Setting the biaxial strain in the (001) plane for a target volume per atom in ThCu2Sn2 (P4/nmm)

Calculations with PET-OMat-S in UPET are used to find the biaxial strain in the (001) plane at which the volume per atom of ThCu2Sn2 (P4/nmm) comes to 21.31 Å³, within 0.03 Å³. The available runs cover -2, -1, 0, +1 and +2 % and nothing in between.

Starting from 0 %, the calculation gives 21.03 Å³.

It is known that stretching a crystal usually gives it more volume. With the current value too low, the search moves to +1 % and obtains 21.17 Å³.

The last two results, joined by a straight line, suggest about +2.0 %. At +2 %, the nearest setting on offer, the value is 21.32 Å³.

The value meets the target of 21.31 Å³ within the tolerance. The search is complete after three runs.